Locating a crystal of a given elastic constant C12 among crystals that contain tin

We ask which of 13 crystals that contain tin has an elastic constant C12 of 31 GPa, within 5 GPa, and calculate the elastic constant C12 one candidate at a time with MACE-MPA-0 in MACE.

From earlier calculations, the volume per atom of each candidate is known:

```
candidate           structure  volume per atom (Å³)
Sn2SeS                   R-3m                26.439
SnSiO3       cubic perovskite                10.395
TiSnS                    P3m1                19.865
Ti12Zn2TlSn             P-6m2                17.273
MgZn4SnO6                P3m1                13.298
Mn2CdFe4Sn               R-3m                13.878
Ni2AuSn                 F-43m                15.255
SiSnC4                   P3m1                10.325
Sn4Te3S5                  R3m                27.940
Ni3Cu3Sn2                R-3m                13.602
NiCuAgSn                  R3m                15.633
Zr2HfSnS8                 I-4                20.983
PtSn2                fluorite                23.523
```

The search draws on earlier results for crystals that contain tin, in which the elastic constant C12 is mostly lower where the volume per atom is larger. For Sn4Te3S5, the first candidate, we obtain an elastic constant C12 of 22 GPa. Too low. The next candidate, Sn2SeS, has a smaller volume per atom (26.439 Å³) and yields 33 GPa. It is the crystal the search is after, so no further candidate is checked.